### Searching films that contain gallium for a wanted surface energy

Task: among 11 films that contain gallium, find one with a surface energy of 0.786 J/m², within 0.040 J/m². Each candidate is calculated separately with MACE-MPA-0+D3(BJ) in MACE.

From earlier calculations, the mean nearest-neighbour distance is already known for each candidate:

```
candidate,crystal structure,film,mean nearest-neighbour distance (Å)
Al5GaAs4P2(010),Cm,18.0 Å,2.38
GaBP2(11-20),R3m,3.5 Å,1.99
Ga2SbP(100),Pmn2_1,8.3 Å,2.42
Na2LiGaAs2(110),Cmce,4.6 Å,2.64
GaAlSb2(11-20),R3m,4.4 Å,2.64
GaAs(110),zinc blende,18.3 Å,2.45
Al4GaAs5(100),I-4,13.5 Å,2.46
Ga3AlN4(010),Cm,6.3 Å,1.87
GaBiO3(001),C2/m,20.7 Å,2.04
ScGaN2(11-20),P3m1,5.1 Å,1.93
Al4GaSb5(11-20),R3m,8.7 Å,2.65
```

In earlier results for films that contain gallium, crystals with a larger mean nearest-neighbour distance mostly show a lower surface energy. That is the rule used here to select candidates.

The search begins with GaBiO3(001), whose surface energy is 0.705 J/m². Too low. A smaller mean nearest-neighbour distance is needed, so GaBP2(11-20) (1.99 Å) is next, giving 0.792 J/m². Here the search ends, since this is the crystal we wanted.